Searching crystals that contain zirconium for a target minimum direct gap

I looked for a crystal among 11 crystals that contain zirconium with a minimum direct gap of 1.056 eV, give or take 0.100 eV. Each candidate was calculated in turn with PBEsol in Quantum ESPRESSO.

From earlier calculations I have the mean nearest-neighbour distance for every candidate:

```
candidate,mean nearest-neighbour distance (Å)
Zr2TiGeO8 (C222),1.945
CaZrO3 (P4mm),2.084
Zr3HfO8 (P-43m),2.089
CaZrCu2S4 (Pc),2.349
Zr3HfS8 (P-43m),2.524
PbZrO3 (Amm2),2.093
BaZrAl2O6 (R32),1.995
ZrSn3O8 (I-42m),2.024
CaZrHfPbO6 (I-4),2.165
Zr3HfO8 (P-4m2),2.072
ZrTiPd2Sn2 (P-4m2),2.686
```

Among crystals that contain zirconium, a larger mean nearest-neighbour distance has mostly gone with a smaller minimum direct gap in earlier results, so I let that guide which candidate to try.

1. For ZrSn3O8, the first one I calculated, the minimum direct gap is 1.966 eV.
2. To bring the value down I chose CaZrHfPbO6, with a larger mean nearest-neighbour distance (2.165 Å). It gives 3.334 eV.
3. CaZrHfPbO6 did not follow the rule of thumb and moved away from the target, so mean nearest-neighbour distance alone does not decide it. The search goes on. Since the result is above the target, I picked Zr3HfS8, with a larger mean nearest-neighbour distance of 2.524 Å. Its result is 0.858 eV.
4. That is too low, so next is a crystal with a smaller mean nearest-neighbour distance: CaZrCu2S4, with 2.349 Å. It gives 1.013 eV.

This crystal fits the target within the tolerance, and I stopped the search after four runs.